On the biaxial strain in the (0001) plane needed for a given volume per atom in AlFe2BiO6 (R3)

To find the biaxial strain in the (0001) plane that brings the volume per atom of AlFe2BiO6 (R3) to 11.196 Å³ within 0.010 Å³, runs with PBE in Quantum ESPRESSO 7.5 are made at several settings. Runs could be performed at -2.4, -1.6, -0.8 and 0 % and at no other settings.

At 0 %, the first run yields 11.286 Å³. The value so far was too high. Since stretching a crystal usually gives it more volume, the next run moved to −0.8 %, which gave 11.195 Å³. That result is within the tolerance, and no further runs were needed.